We looked for the share of Sc replaced by In at which ScN (rock salt) has a lattice parameter a of 4.641 Å, to within 0.008 Å, using LAK in VASP 6.6.1. The possible settings were 0, 25, 50, 75 and 100 %, and runs were restricted to these.

At 75 %, the first calculation gave 4.667 Å.

Because the value was too high and one run gave no direction, we made a second run at 50 %. It came out at 4.625 Å. We found no setting that hit 4.641 Å within the tolerance. The neighbouring settings 50 % and 75 % fell on either side of it, and the closer result came from 50 %, at 4.625 Å. A straight line through both results crossed the target near 60 %.